### Finding the biaxial strain in the (110) plane that gives CaC2 (I4/mmm) a chosen minimum direct gap

For CaC2 (I4/mmm), we searched for the biaxial strain in the (110) plane at which the minimum direct gap equals 1.95 eV to within 0.01 eV, using PBEsol as implemented in SIESTA. Runs could be performed only at -3.6, -2.4, -1.2 and 0 %.

At 0 %, the first calculation yields 2.09 eV. Because the first run was made at an extreme setting and its value came out too high, the search can move in one direction only. With -2.4 %, the result is 1.95 eV. This is within the tolerance of the target, and the search ends here.